At which biaxial strain in the (001) plane does the band gap of Sr2HfTiO6 (Amm2) come to 2.516 eV, within 0.010 eV? To answer this, LDA calculations are run in SIESTA at several settings. The calculations start from structures that were relaxed earlier with PBEsol. Only the settings -2, -1, 0, +1 and +2 % can be computed.

A first run is made at 0 %. It gives 2.572 eV. This is above the target, and a single run does not show which way to move, so a second run is made at +1 %. It gives 2.509 eV. This result is within the tolerance, so the search ends here. An interpolation between the runs puts the point of exactly 2.516 eV at about +0.89 %.